The aim is to determine the biaxial strain in the (0001) plane at which the density of Ga2TeSe (P6_3mc) reaches 5.31 g/cm³ to within 0.01 g/cm³. The question is addressed through calculations with r2SCAN+D3(BJ) in VASP. Runs were possible at -1.6, -0.8, 0, +0.8 and +1.6 % only, and the discussion below is confined to these settings.

The search begins at 0 %, where the result is 5.23 g/cm³.

At −0.8 %, the calculation gives 5.30 g/cm³. This setting was selected because the preceding value was too low and because stretching a crystal usually lowers its density. The deviation from the target is within the tolerance. The search is accordingly complete after two runs.